## Screening crystals that contain cadmium for a given Young's modulus

Which of 9 crystals that contain cadmium has a Young's modulus of 157 GPa, within 2 GPa? To answer this, the Young's modulus is computed with MACE-MPA-0, using MACE, for one candidate at a time. The table below lists the mean nearest-neighbour distance of each candidate, taken from earlier calculations.

\begin{tabular}{lr}
\hline
candidate & mean nearest-neighbour distance (Å) \\
\hline
MgZnCd2S4 (P222\_1) & 2.443 \\
CdAs2O6 (P-31m) & 1.921 \\
ZnCd2N2 (I4/mmm) & 2.083 \\
Cd4SiSnO8 (I-4) & 1.935 \\
Mn3CdTe4 (P-3m1) & 2.918 \\
TiCdPd2 (P4/mmm) & 2.749 \\
MgCd (P4/mmm) & 3.082 \\
CdTe (wurtzite) & 2.880 \\
MgZnCd2Se2S2 (P3m1) & 2.492 \\
\hline
\end{tabular}

For crystals that contain cadmium, earlier results show a general trend: where the mean nearest-neighbour distance is larger, the Young's modulus is mostly lower. This trend guides the choice.

The search begins with TiCdPd2, and the calculation gives 88 GPa. Because the last result is too low, the search moves to a crystal with a smaller mean nearest-neighbour distance, namely Cd4SiSnO8 (1.935 Å). The result is 43 GPa. The calculation for Cd4SiSnO8 does not follow the expected trend and takes the result further from the target. This indicates that more than the mean nearest-neighbour distance is involved, and the search carries on. Because the last result is too low, the search moves to a crystal with a smaller mean nearest-neighbour distance, namely CdAs2O6 (1.921 Å). The result is 156 GPa. Since this result is within the tolerance of the target value, the search among the candidates is complete.